# A chosen transverse speed of sound sought among crystals that contain aluminium

Among 11 crystals that contain aluminium, one with a transverse speed of sound of 3.713 km/s, within 0.060 km/s, was to be found. Candidates were calculated one at a time with PET-OMat-S in UPET.

The table below gives the volume per atom for each candidate, as obtained in earlier calculations.

```
candidate    structure  volume per atom (Å³)
AlCu4Ag3          Pmm2                14.438
AlGaBiP           Ima2                26.687
VAl4HgSe8        F-43m                22.975
Al4Co4NiRu      P4/mmm                11.925
Al3Co4Si            R3                11.748
Al3RhIr2        P4/mmm                13.627
Al2NiRh         P4/mmm                12.814
Al4Ga4As3P5         Cm                21.865
Al2In4P3N3        P3m1                19.049
YSc2Al3N6           Cm                10.650
AlInFe4B4         Cmmm                 9.795
```

For crystals that contain aluminium, a larger volume per atom has been found in earlier results to go mostly with a lower transverse speed of sound. The choice was guided by this. The search was started with Al2In4P3N3, which gave 2.533 km/s. Too low, so the search moved to a smaller volume per atom, choosing YSc2Al3N6 at 10.650 Å³. It gave 4.782 km/s. The last two results, joined by a straight line, reach the target at a volume per atom of about 14.642 Å³. The candidate nearest to this, AlCu4Ag3 (14.438 Å³), gave 1.718 km/s. From a straight line through the last two results, a volume per atom of about 11.972 Å³ would be needed. Al4Co4NiRu, with 11.925 Å³, is the closest of those left and gave 3.670 km/s. The target of 3.713 km/s is met within the tolerance, so this crystal is the one that was sought.